Target for this search: a density of 9.114 g/cm³, within 0.200 g/cm³, among 12 crystals of space group P-1 that contain oxygen. The candidates are calculated one by one with PBEsol in the unnamed plane-wave code.

The candidates and their known values of the mean atomic mass are listed below.

| candidate | mean atomic mass (u) |
|---|---|
| V2NiO6 | 28.5 |
| Na4PbO4 | 40.4 |
| LiGaMo2O8 | 33.0 |
| Zn2AsHO5 | 31.9 |
| LuV4AgO12 | 37.7 |
| Nb2Cu3O8 | 38.8 |
| CuPbAsO4 | 58.5 |
| CrCoPt2O4 | 70.6 |
| Zn2CuAs2O8 | 36.3 |
| Ta2NbWO8 | 63.9 |
| Mn3OF5 | 30.6 |
| ZrGe2SnO8 | 40.3 |

Previous results for crystals of space group P-1 that contain oxygen point to a common tendency, namely that a higher mean atomic mass mostly accompanies a higher density. This informs the choice.

The search began with CrCoPt2O4. Its density came out as 11.247 g/cm³. Too high. Following the rule of thumb, CuPbAsO4 was chosen next for its lower mean atomic mass of 58.5 u, and it gave 6.437 g/cm³. A linear estimate from the last two results placed the target at a mean atomic mass of about 65.2 u. The nearest candidate left was Ta2NbWO8 (63.9 u), which gave 9.242 g/cm³. This identifies the crystal in question, and no further candidates were examined.